The task is to find the pressure at which the bulk modulus of BeTe (zinc blende) reaches 73.68 GPa, within 1.00 GPa. This is determined by calculations with PET-OMAD-S in UPET 0.3.1. Settings other than 0, 2, 4 and 6 GPa cannot be run.

A first calculation at 0 GPa yields 58.28 GPa.

The first run used a setting at one end of the range, and its result was too low. Only settings on one side of it remain, so 4 GPa is run next. It gives 74.22 GPa.

The deviation from the target is within the tolerance, which ends the search.

By interpolation between the calculated points, exactly 73.68 GPa corresponds to roughly 3.86 GPa.